I tried to determine the biaxial strain in the (001) plane at which Ni5PtSi3 (Amm2) reaches a strain normal to the plane of 3.1 %, allowing a deviation of 0.3 %. All runs were done with PBEsol in VASP 6.6.1. The settings available to me were -2.4, -1.2, +1.2 and +2.4 %, and no others.

For a starting point I chose +1.2 %. This gave -1.4 %. Because a crystal that is stretched in a plane usually gets thinner across it, and my value was too low, I tried -2.4 % next and obtained 3.2 %.

The result is within the tolerance, which ended the search after two runs. If I interpolate between the runs, exactly 3.1 % would be reached at about -2.32 %.